We search for the biaxial strain in the (100) plane that gives SrTiSnPbO6 (I-4) an effective hole mass of 1.13 mₑ within 0.01 mₑ. The effective hole mass is calculated with PBE in CP2K. The structures were not relaxed with the method used here but with LDA. Only the settings -0.75, 0, +0.75 and +1.5 % are available for calculation.

Starting at 0 %, the result is 1.23 mₑ.

This is above the target. Since one run gives no direction, a second is made at +1.5 %. The result is 1.13 mₑ. The target is met within the tolerance. The search ends with this run.